Share of Sc replaced by Pb needed for ScS (rock salt) to reach a target maximum zone-centre vibration frequency

The task was to find the share of Sc replaced by Pb at which the maximum zone-centre vibration frequency of ScS (rock salt) reached 187.44 cm⁻¹, within 10.00 cm⁻¹. This was determined with PBEsol calculations in VASP 6.6.1. The calculations could be set up at 0, 25, 50, 75 and 100 % and at no other settings.

The search started at 0 %, which gave 337.29 cm⁻¹.

The search started from an end setting, where the value was found to be too high. This left settings on one side only. 25 % followed and yielded 283.15 cm⁻¹.

A straight-line estimate through the last two results gave roughly 69 %. Rounded to the nearest available setting, 75 %, this yielded 186.71 cm⁻¹.

That value lay within the tolerance, and the search was closed.